Calculations with SCAN in VASP 6.6.1 are run on 10 crystals that contain indium in turn. The aim is a minimum direct gap of 1.973 eV. The tolerance is 0.050 eV. Earlier calculations provide the starting data. The table lists the volume per atom for each candidate.

```
candidate  structure  volume per atom (Å³)
GaInSbP         P3m1                 26.94
InBPN            R3m                 13.82
AlInSbAs         R3m                 28.68
Y2Sc5InN8       C222                 12.40
InAlN2         P-4m2                 12.73
InAgS2          R-3m                 19.79
YAl3InN5        Imm2                 10.43
GaIn2SbP2       Imm2                 26.37
InAlSb2          R3m                 31.91
NaInO2      P6_3/mmc                 15.18
```

The choice of candidates is guided by earlier results for crystals that contain indium. In these, the minimum direct gap is mostly smaller when the volume per atom is larger. The first candidate is InAlSb2. Its minimum direct gap comes out as 0.580 eV. The result lies below the target. The search moves to a smaller volume per atom. The next candidate is InBPN, with 13.82 Å³. It yields 0.301 eV. The rule of thumb fails for InBPN, whose result moved away from the target. This shows that the volume per atom does not explain everything. The search proceeds. Since the value is too low, the next crystal needs a smaller volume per atom. YAl3InN5 has a volume per atom of 10.43 Å³. Its calculated value is 1.976 eV. This is the crystal the search was looking for. It was found after three runs.